## TaSe2 (CdI2 type): biaxial strain in the (0001) plane needed for a given minimum optical phonon frequency

TaSe2 (CdI2 type), minimum optical phonon frequency. Want 134.5 cm⁻¹, within 0.6 cm⁻¹. Will scan biaxial strain in the (0001) plane. optB88-vdW calculations in SIESTA. The available settings are -2, -1, 0, +1 and +2 %. Nothing in between can be run.

First run at +2 %: 122.0 cm⁻¹. The first run used the setting at one end of the range. Its value was too low. Only settings on one side are left, so 0 % is next. It gives 133.4 cm⁻¹. Good direction. Not enough. Tried −2 %: 142.4 cm⁻¹. Bracketed between −2 % and 0 %. At −1 %: 136.5 cm⁻¹. Target 134.5 cm⁻¹ sits between −1 % and 0 %. No available setting in between. Neither result is within the tolerance. Closest: 0 %, 133.4 cm⁻¹. Straight-line estimate for the target: about −0.4 %.